Objective: find the pressure at which the volume per atom of CaCoO3 (cubic perovskite) reaches 9.93 Å³, within 0.03 Å³. Method: PBEsol calculations in VASP. Calculations can be carried out for 0, 4, 8 and 12 GPa only, and at no other setting.

The first run, at 0 GPa, gives 10.16 Å³. Pressure lowers the volume per atom. With the value too high, this points to 4 GPa as the next setting. Result: 9.95 Å³. The target of 9.93 Å³ is met within tolerance, and the search stops here.